The question is at which biaxial strain in the (001) plane the volume per atom of Cu5AgSn2 (Pmm2) comes to 15.127 Å³, within 0.020 Å³. It is settled by r2SCAN calculations run in the unnamed code. Possible settings: -1.6, -0.8, 0, +0.8 and +1.6 % only.

Starting at -0.8 %: 14.825 Å³. Next run: 0 %, chosen because the value is too low and stretching a crystal usually gives it more volume. It gives 14.913 Å³. Following a straight line through the last two runs, about +1.95 % should hit the target. At +1.6 %, the nearest setting available, the result is 15.125 Å³. The search ends with this run, as the result lies within the tolerance.